The target is an in-plane stress of 3.28 GPa for Sc2Ta2GaAs (F222), with a tolerance of 0.40 GPa, and the setting to be varied is the biaxial strain in the (010) plane. The calculations are done with PET-MAD-S 1.6 in UPET 0.3.1. Runs can be carried out only at -1.6, -0.8, +0.8 and +1.6 %, so the answer has to be found among these settings.

The search begins at +0.8 %, where the result is 1.71 GPa. More stretching needs more tensile stress, as is known from physics. With the current value too low, this fixes the side on which the next setting lies, and +1.6 % was therefore run. Its result was 3.34 GPa. With this result the target of 3.28 GPa is met within the tolerance, and the search ends. A closer estimate follows from interpolating between the runs, which gives about +1.571 % for exactly 3.28 GPa.